The question considered here is which of 12 crystals of four elements reaches a minimum direct gap of 1.2 eV to within 0.2 eV. Calculations in GPAW 26.7.0 with PBEsol address it, candidate by candidate. Prior to these calculations, the crystal structures were relaxed with PBE. The following table lists the known mean atomic mass of each candidate.

| candidate | mean atomic mass (u) |
|---|---|
| In2AsPO8 (C2) | 38.6 |
| HfSi2SnO8 (Immm) | 40.1 |
| Li8SiGeO8 (Amm2) | 15.8 |
| SrSnBi2O6 (R32) | 72.0 |
| ScGa2InO6 (R3) | 39.5 |
| Ba2TaAlO6 (P4/mmm) | 57.9 |
| Cs2SnPbCl6 (P4/mmm) | 80.4 |
| CaZrAl2O6 (R32) | 28.1 |
| LuTaN2F2 (P-4m2) | 70.3 |
| ZnHgPb6S8 (P2/m) | 110.4 |
| Cs2NaYF6 (Fm-3m) | 49.2 |
| KNaP2O6 (R3) | 22.0 |

As earlier results for crystals of four elements show, those with a higher mean atomic mass mostly have a smaller minimum direct gap, and this relationship informs the order in which candidates are examined.

The search begins with CaZrAl2O6, for which the calculation gives 3.6 eV. The result is above the target, which points to a crystal with a higher mean atomic mass. For LuTaN2F2, with a mean atomic mass of 70.3 u, the value obtained is 2.4 eV. This value is too high, so a crystal with a higher mean atomic mass is considered next: Cs2SnPbCl6, whose mean atomic mass is 80.4 u. It gives 1.3 eV. With this result, the crystal sought has been found, the target of 1.2 eV having been met after three runs.